## Searching films with (001) faces that contain niobium for a target density of states near the Fermi level

The question here is which of 10 films with (001) faces that contain niobium has a density of states near the Fermi level of 1.35 states/eV per atom, within 0.02 states/eV per atom. We calculate the density of states near the Fermi level for one candidate at a time, using PBE in Quantum ESPRESSO. Earlier calculations provide the mean nearest-neighbour distance of every candidate, as summarized in the following table.

```
candidate      crystal structure                     film  mean nearest-neighbour distance (Å)
Nb2VCN2(001)              I4/mmm                    6.7 Å                                2.092
NbPdSi(001)                 Pnma                    3.7 Å                                2.476
NbW(001)                    Cmme                    9.2 Å                                2.746
Ta2NbC3(001)                Immm                    9.5 Å                                2.173
Nb5Sb4(001)                 I4/m                    7.1 Å                                2.772
NbC(001)               rock salt                   13.4 Å                                2.183
Nb(001)                      bcc                   21.5 Å                                2.821
Nb4AlTe8(001)              F-43m                   16.9 Å                                2.704
Nb2V3O10(001)                  –   7 Å, Nb at the surface                                1.896
Hf3Nb2C5(001)                  –  12 Å, Nb at the surface                                2.193
```

Earlier results suggest a useful rule for films with (001) faces that contain niobium: those with a larger mean nearest-neighbour distance mostly have a higher density of states near the Fermi level. The search followed this rule.

We start with Nb2V3O10(001), which gives 0.50 states/eV per atom. Since the value is too low, the next choice is Nb5Sb4(001), with a larger mean nearest-neighbour distance of 2.772 Å. Its result is 0.87 states/eV per atom. To bring the value up, we take Nb(001), which has a larger mean nearest-neighbour distance (2.821 Å). This gives 1.35 states/eV per atom. This is within the tolerance of the target value, so this crystal is the one we wanted and no further candidates need to be checked.